This section determines the pressure required for KNaFeF4 (I4mm) to reach a mean nearest-neighbour distance of 2.0465 Å within 0.0040 Å. All runs were performed in the unnamed plane-wave code at the PBEsol level. Of all conceivable settings, runs are possible only at 0, 3, 6, 9 and 12 GPa.

At 0 GPa, the first calculation yielded 2.1178 Å. As the result is too high and pressure usually brings the atoms closer together, the search was moved accordingly. With 3 GPa, 2.0864 Å was obtained.

A linear estimate from the last two results places the target near 6.8 GPa. The closest available setting is 6 GPa, which gave 2.0634 Å. From a straight line through the last two points, the target is expected at approximately 8.2 GPa, so the nearest available setting, 9 GPa, was used next, giving 2.0448 Å. This lies within the tolerance, and the search was completed.